Task: find the share of Ti replaced by Zr at which TiO2 (I4_1/amd) has a mean nearest-neighbour distance of 1.956 Å, give or take 0.003 Å. Each run uses PBE in the unnamed plane-wave code. Only a fixed set of settings is allowed: 0, 25, 50, 75 and 100 %.

A first calculation at 100 % gives 2.083 Å. Starting at an extreme setting gave a value that was too high. Only one direction is now open. The next run uses 50 % and returns 1.997 Å. On a straight line through the last two results, the target lies at about 26 %. At 25 %, the nearest available setting, we get 1.954 Å. That is close enough to 1.956 Å. The search stops after three runs.